## A screen of crystals that contain silicon for a given band gap

The question here is which of the 13 crystals that contain silicon comes to a band gap of 4.7 eV, to within 0.2 eV. Calculations are done one candidate at a time, with r2SCAN+D3(BJ) in VASP 6.6.1. The candidates and their mean nearest-neighbour distances, as obtained in earlier calculations, are as follows:

| candidate | structure | mean nearest-neighbour distance (Å) |
|---|---|---|
| ScSiTe3 | P-31m | 2.5556 |
| Si4SnC5 | P3m1 | 1.8918 |
| Si3GeO8 | I-42m | 1.6521 |
| Si3PbC4 | Pmm2 | 1.9207 |
| AlSiPS | P3m1 | 2.2800 |
| Si2Te3S | Cm | 2.3341 |
| SiP | R-3m | 2.2551 |
| MgSiN2 | I-42d | 1.8288 |
| Si2CO6 | C2 | 1.4814 |
| Si2Ge5Sn | P3m1 | 2.4437 |
| SiC | Pmma | 1.8299 |
| SiPbO3 | cubic perovskite | 1.9953 |
| Si2Sb2Te3S3 | P1 | 2.3752 |

Earlier results for crystals that contain silicon show that those with a larger mean nearest-neighbour distance mostly have a smaller band gap, and this guided the choice of candidates. Starting with Si2Sb2Te3S3, the calculated band gap is 0.9 eV. To bring the value up, a candidate with a smaller mean nearest-neighbour distance is needed. MgSiN2, whose mean nearest-neighbour distance is 1.8288 Å, gives 4.1 eV. Taking the last two results as points on a straight line places the target at a mean nearest-neighbour distance near 1.7263 Å. With 1.6521 Å, Si3GeO8 is the nearest remaining candidate. It gives 4.6 eV. This crystal is therefore the one sought, and the search ends here.